**Which of the crystals that contain cadmium has the maximum zone-centre phonon frequency without LO shift we want**

Which of 14 crystals that contain cadmium has a maximum zone-centre phonon frequency without LO shift of 901.07 cm⁻¹, to within 30.00 cm⁻¹? To find out, the maximum zone-centre phonon frequency without LO shift is calculated for one candidate at a time with SevenNet-0+D3(BJ) in SevenNet 0.13.0. Previous calculations supply the bulk modulus of all the candidates, gathered in the table below.

| candidate | structure | bulk modulus (GPa) |
|---|---|---|
| Cs2CdS2O6 | R-3m | 31 |
| Cd4Si3GeN8 | P1 | 176 |
| ZnBe2Cd3Se6 | P1 | 59 |
| Mg2ZnCdS4 | P3m1 | 62 |
| ZnCd2O3 | Imm2 | 111 |
| ZnCdBr4 | C2/m | 19 |
| ZnBe2Cd3O6 | P1 | 122 |
| ZrCdO3 | R3c | 162 |
| MgCd2HgTe4 | Pm | 38 |
| In2Cd3GeO8 | Cm | 114 |
| Sc2Cd3SnO8 | Cm | 98 |
| Zn2Cd2SeS3 | R3m | 63 |
| ZnBe2Cd3S6 | P1 | 70 |
| CdHg4S5 | I-4m2 | 54 |

Earlier results for crystals that contain cadmium show that those with a higher bulk modulus mostly have a higher maximum zone-centre phonon frequency without LO shift as well, which helps to guide the choice. First up is ZrCdO3: its maximum zone-centre phonon frequency without LO shift comes out at 725.78 cm⁻¹. To bring the value up, the next choice has a higher bulk modulus: Cd4Si3GeN8, at 176 GPa, giving 899.82 cm⁻¹. With that result, the search has found its crystal, after two runs.